This entry tracks a search for the strain along the line at right angles to a shortest lattice vector under uniaxial stress that brings the minimum direct gap of PtSe2 (single layer) to 1.879 eV, within 0.010 eV, using HSE06@PBE calculations in GPAW 26.7.0. The geometries used here come from an earlier relaxation with PBEsol, not with the method that produced the tabulated values. Calculations are available only at the following settings: 0, +1, +2 and +4 %.

At +1 %, the starting point, the result is 2.058 eV. The value is above the target. With only one point the direction is not yet known, so we tried 0 % next and got 2.111 eV. A straight line through the last two runs reaches the target at about +4.4 %. The nearest available setting is +4 %, which gives 1.877 eV. That meets the target within the tolerance, which ends the search after three runs.